Crystals of space group I4/mmm screened for Young's modulus

Among 12 crystals of space group I4/mmm, the target is a Young's modulus of 110.7 GPa to within 5.0 GPa. Calculations use PET-OMAD-S in UPET and treat one candidate at a time.

Earlier calculations give the volume per atom of each candidate, listed below.

| candidate | volume per atom (Å³) |
|---|---|
| Ba3Mo2O7 | 14.314 |
| Ti2Ag | 16.525 |
| TlCu2S2 | 18.286 |
| Al3W2 | 15.298 |
| NbGe2 | 15.965 |
| LuAg2 | 19.721 |
| ScAg2 | 17.986 |
| LaRu2P2 | 17.068 |
| Al6Cu2Ru | 15.993 |
| BaAl4 | 22.936 |
| HfNi2Si2 | 13.257 |
| SnPb4Te5 | 32.976 |

For crystals of space group I4/mmm, earlier results indicate that the Young's modulus is mostly lower where the volume per atom is larger. The choice of candidates follows this trend.

The first candidate is Ba3Mo2O7, with a Young's modulus of 166.6 GPa. Above target, so the search moves to TlCu2S2, with a larger volume per atom (18.286 Å³), and obtains 50.8 GPa. The last two results, on a straight line, place the target near a volume per atom of 16.231 Å³. We take Al6Cu2Ru, the closest of the rest at 15.993 Å³, and obtain 109.2 GPa. The search therefore ends: this is the crystal sought.